This search asks which of 9 crystals that contain lithium reaches an effective hole mass of 1.57 mₑ, within 0.10 mₑ. We use PBEsol in Quantum ESPRESSO 7.5 and calculate one candidate at a time. Before these calculations, the structures had been relaxed with another method, PBE.

Earlier calculations already give the band gap of each candidate, as listed in the following table.

\begin{tabular}{lrr}
\hline
candidate & structure & band gap (eV) \\
\hline
LiCuS & P6\_3/mmc & 0.7 \\
Li3LaSeC & P3m1 & 1.6 \\
Li2TaAsO6 & R3 & 2.9 \\
Ba2Li2Mg2O5 & P-3m1 & 1.7 \\
Li2TaSbO6 & R3 & 3.0 \\
Li2TaNbO6 & C2 & 3.8 \\
CsRbLi4I6 & C2/m & 3.5 \\
Na2LiC3N3O3 & Cm & 4.5 \\
LiInTe2 & I4/mcm & 0.4 \\
\hline
\end{tabular}

Earlier results for crystals that contain lithium show that those with a larger band gap mostly have a larger effective hole mass. We used this to guide our choice of candidates.

The first candidate is Na2LiC3N3O3, and its effective hole mass comes out as 2.53 mₑ. We need to bring the value down, so the next crystal should have a smaller band gap. We pick CsRbLi4I6 (3.5 eV) and get 0.74 mₑ. A straight line through the last two results puts the target at a band gap of about 4.0 eV. Of the candidates left, Li2TaNbO6 comes nearest, with 3.8 eV, and it gives 1.57 mₑ. So this is the crystal that was sought, and the search ends at this point.